The aim is to find the biaxial strain in the (001) plane at which the strain normal to the plane of ZnS (zinc blende) reaches -2.07 %, within 0.30 %, using Stillinger-Weber calculations in LAMMPS. For now, the runs are limited to the settings -2.4, -1.2, +1.2 and +2.4 %.

The search begins at +2.4 %, which gives -2.92 %. So far the result is too low. It is known that a crystal that is stretched in a plane usually gets thinner across it. Following this, the search moves to -1.2 % and obtains 1.58 %.

Using a straight line through the two latest results gives about +1.7 %, and the run at +1.2 %, the nearest setting, gives -1.48 %. The search ends without a setting that meets the tolerance. Results for the neighbouring settings +1.2 % and +2.4 % bracket -2.07 %, yet both miss it. Closest is +1.2 %, with -1.48 %, and linear interpolation places the target near +1.7 %.

All of the runs mentioned above appear in the following table, in the order they were carried out.

| strain (%) | normal strain (%) |
|---|---|
| 2.4 | -2.92 |
| -1.2 | 1.58 |
| 1.2 | -1.48 |